Calculations with revPBE+D3(BJ) in SIESTA are used to determine the biaxial strain in the (0001) plane at which the minimum direct gap of Ga2In2Se3S (R3m) equals 0.651 eV, within 0.030 eV. Structural relaxation preceded these calculations and was carried out with PBE+D3(BJ). Calculations are available only at the following settings: -1.6, -0.8, 0, +0.8 and +1.6 %.

The first run, at 0 %, gives 0.504 eV. The value is too low. One run does not indicate the direction, so a second run follows at -0.8 %, giving 0.657 eV. The deviation from the target is within the tolerance. The search therefore ends. By interpolation between the runs, the value 0.651 eV corresponds to about -0.769 %.